Objective: identify which of 10 crystals that contain vanadium has a density of 11.834 g/cm³, within 0.300 g/cm³. The density is calculated with CHGNet 0.3.0 in the chgnet package, one candidate at a time.

The table below gives the mean atomic mass of every candidate, which is known beforehand.

```
candidate,structure,mean atomic mass (u)
VInO3,R3c,43
ScTaV2Re2,Imm2,117
TaV2SbO10,Pm,40
CsRbVF6,F-43m,43
Ti3VSi8,C222,35
TiVO3,R3c,29
VIr3,I4/mmm,157
Li8VO6,R-3,13
Ca2NbVO6,P4/mmm,32
TaNb2VO8,P-1,45
```

Guide for crystals that contain vanadium: a higher mean atomic mass mostly means a higher density, according to earlier results.

VIr3 is calculated first. Its density is 18.515 g/cm³. To bring the value down, a crystal with a lower mean atomic mass is taken: ScTaV2Re2, at 117 u. Its result is 11.889 g/cm³. This crystal is the one sought. The search is complete.